Target maximum zone-centre phonon frequency without LO shift for W2MoSi6 (C2/m): search over biaxial strain in the (010) plane

Task: find the biaxial strain in the (010) plane at which the maximum zone-centre phonon frequency without LO shift of W2MoSi6 (C2/m) reaches 461.2 cm⁻¹, within 2.0 cm⁻¹. Each run calculates the maximum zone-centre phonon frequency without LO shift with r2SCAN in the unnamed plane-wave code. Only the settings -1, -0.5, 0, +0.5 and +1 % are available for runs.

The first run, at 0 %, gives 454.3 cm⁻¹. To find the direction from a result that is too low, a second run is made at −1 %, giving 470.6 cm⁻¹. The last two runs give a linear estimate of about −0.42 %, so the next run is at −0.5 %, the nearest available setting. It gives 462.6 cm⁻¹. With this result inside the tolerance, the search for 461.2 cm⁻¹ is complete.